Using PET-OMat-S in UPET 0.3.1, the density is calculated for one candidate after another, in order to find which of 9 crystals of four elements reaches 9.2 g/cm³ within 0.1 g/cm³. The mean atomic mass is known for every candidate and is given in the following table.

```
candidate,structure,mean atomic mass (u)
Ni3Sn2BiSb,Cm,106.3
Na2Al2SiSb,P4mm,41.6
TiCoRuSi6,I4mm,41.8
Ga2InBSb4,Pmm2,94.0
ZnCdSn3Se5,Cm,92.9
NbAlSiC,P-3m1,40.0
GePbSeS,Pmm2,97.7
AlGaIn2N4,Fmm2,47.8
Ga3InSbAs3,Pmm2,83.8
```

Earlier results for crystals of four elements show that those with a higher mean atomic mass mostly have a higher density. This guides the choice of candidates.

The first candidate is TiCoRuSi6, whose density comes out as 4.7 g/cm³. To raise the result, the search moves to a higher mean atomic mass: Ni3Sn2BiSb, with 106.3 u, gives 9.3 g/cm³. The search is thus complete: this crystal meets the requirement within the tolerance.